The band gap is calculated with PBE+D3 in SIESTA 5.4.2 for one candidate at a time, until one of 11 crystals that contain indium gives 0.554 eV within 0.030 eV.

Earlier calculations give the following values of volume per atom for the candidates.

| candidate | volume per atom (Å³) |
|---|---|
| AlGa2InO6 (R3) | 10.379 |
| In5As3P2 (R3m) | 28.003 |
| InAgTeS (I2_12_12_1) | 28.623 |
| AlGa2InSb4 (R3m) | 31.431 |
| GaIn2P3 (Cm) | 24.368 |
| AlIn2N3 (I-4m2) | 14.012 |
| In2O3 (R-3c) | 13.336 |
| AlInAs2 (R3m) | 26.121 |
| In4As3P (P-43m) | 28.426 |
| GaIn2Sb3 (Cm) | 33.720 |
| In3Sb3Te8Se (Cm) | 31.641 |

Earlier results for crystals that contain indium show that those with a larger volume per atom mostly have a smaller band gap. This is used to guide the choice of candidates.

A band gap of 2.347 eV is obtained for AlGa2InO6, the first candidate.

Since the value is too high, AlGa2InSb4 is calculated next for its larger volume per atom of 31.431 Å³. The result is 0.000 eV.

A straight line through the last two points meets the target at a volume per atom of about 26.462 Å³. The nearest remaining crystal is AlInAs2 (26.121 Å³), which gives 0.573 eV.

The search among the crystals ends here, since this one fulfils the condition.